A lattice parameter b of 8.55 Å, within 0.03 Å, was sought for Al4Sb3As (Amm2) by varying the share of Al replaced by In. All runs were performed with PET-OMAD-S in UPET 0.3.1. Results can be obtained at 0, 25, 50, 75 and 100 %, and at no other settings.

The first run, at 100 %, gave 9.07 Å. Since the first run, at the outermost setting, gave too high a value, only one direction was left open. Accordingly, 75 % was examined next, and 8.96 Å was obtained. Continuing in the same direction, a run was made at 50 %, which yielded 8.76 Å. According to a straight line through the two latest results, the target lies at about 24 %. At 25 %, the nearest possible setting, 8.68 Å was obtained. The change was in the correct direction but insufficient. A run at 0 %, further along, gave 8.54 Å. The value agrees with the target of 8.55 Å within the tolerance, and the search was therefore stopped after five runs. Interpolation between the runs places exactly 8.55 Å at about 1.8 %.

The table below gives every run in the sequence in which it was carried out.

| share replaced (%) | b (Å) |
|---|---|
| 100 | 9.07 |
| 75 | 8.96 |
| 50 | 8.76 |
| 25 | 8.68 |
| 0 | 8.54 |